The aim is to find the share of N replaced by C at which TaNbN2 (Pmm2) has a lattice parameter a of 2.8594 Å, within 0.0007 Å. Method: MACE-MPA-0 in MACE 0.3.16. Calculations can be done at 0, 6.25, 12.5 and 25 % and at no other setting.

At 25 % the result is 2.8734 Å. Starting at the extreme setting left a value that is too high. Every remaining setting lies on one side. The next run uses 6.25 % and gives 2.8643 Å. The step helped but not enough. Going further, to 0 %, gives 2.8596 Å. Close enough to the target. Search finished after three runs.